We determine, with MACE-MPA-0+D3(BJ) in MACE 0.3.16, the biaxial strain in the (100) plane at which Zn4Cd4Te7S (Cm) attains a density of 5.592 g/cm³ to within 0.008 g/cm³. The accessible settings are restricted to -2, -1, 0, +1 and +2 %.

The first run, at +2 %, gives 5.521 g/cm³. With the value too low, the next step follows from physics: stretching a crystal usually lowers its density. Hence +1 %, giving 5.555 g/cm³. From a straight line through the last two points, the target lies near -0.1 %. The run at 0 %, closest to it, yields 5.594 g/cm³. This is within tolerance of the target, and no further runs are needed.